Which of the crystals that contain silicon has the wanted maximum zone-centre phonon frequency without LO shift

The question is which of 13 crystals that contain silicon reaches a maximum zone-centre phonon frequency without LO shift of 555.5 cm⁻¹ within 30.0 cm⁻¹. Each candidate gets its own HSE06 calculation in VASP. I already have the mean atomic mass for all candidates, as follows.

```
candidate                  mean atomic mass (u)
BaSiO3 (cubic perovskite)                  42.7
ZnSiN2 (R-3m)                              30.4
HfSiO4 (I4_1/amd)                          45.1
TaIrSi (half-Heusler)                     133.8
SiGe (P-6m2)                               50.4
SrSiO3 (cubic perovskite)                  32.7
SiO2 (I-42d)                               20.0
SiPbO3 (cubic perovskite)                  56.7
SiGe (P3m1)                                50.4
SiC (P-3m1)                                20.0
SrGaSiH (P3m1)                             46.6
SiGe (zinc blende)                         50.4
SiGe (P-3m1)                               50.4
```

In earlier results for crystals that contain silicon, the mean atomic mass and the maximum zone-centre phonon frequency without LO shift mostly move in opposite directions, with a higher mean atomic mass usually meaning a lower maximum zone-centre phonon frequency without LO shift. This guides my choice.

The first run, on SiGe (zinc blende), gives 421.8 cm⁻¹. The value falls short, so the next candidate is SrSiO3, with the lower mean atomic mass of 32.7 u. I get 641.8 cm⁻¹. The last two results define a straight line that reaches the target at a mean atomic mass of about 39.6 u. Of the candidates not yet calculated, BaSiO3 (42.7 u) is closest, and its result is 544.6 cm⁻¹. This crystal meets the target within the tolerance, and I stopped after three runs.